Finding a crystal with a given bulk modulus among crystals of space group P-6m2

Task: among 12 crystals of space group P-6m2, find one with a bulk modulus of 146.1 GPa, within 10.0 GPa. Each candidate is calculated in turn with PET-OMat-S in UPET.

Earlier calculations give the mean nearest-neighbour distance of each candidate. The table lists them.

```
candidate      mean nearest-neighbour distance (Å)
Hf4AlInC2                                     2.47
Ta2W3N5                                       2.21
Co3Pd                                         2.49
MgMn6Al2GaAs3                                 2.56
Ca3SeS2                                       2.88
Ta2Nb3C5                                      2.27
TaNb2VN4                                      2.19
Co3NiCu3Ag                                    2.51
NiCu11                                        2.53
SiGe                                          2.42
HfCo6Si3Ge3                                   2.39
TaCo6W                                        2.50
```

Among crystals of space group P-6m2, earlier results link mean nearest-neighbour distance and bulk modulus. A larger mean nearest-neighbour distance mostly means a lower bulk modulus. We pick candidates on that basis. Start with TaCo6W. The result is 242.6 GPa. That is too high. So a crystal with a larger mean nearest-neighbour distance is next: MgMn6Al2GaAs3, with 2.56 Å. It gives 112.2 GPa. Linear estimate for the mean nearest-neighbour distance: about 2.54 Å. Nearest remaining candidate: NiCu11, with 2.53 Å. Result: 148.0 GPa. This crystal matches the target. The search ends.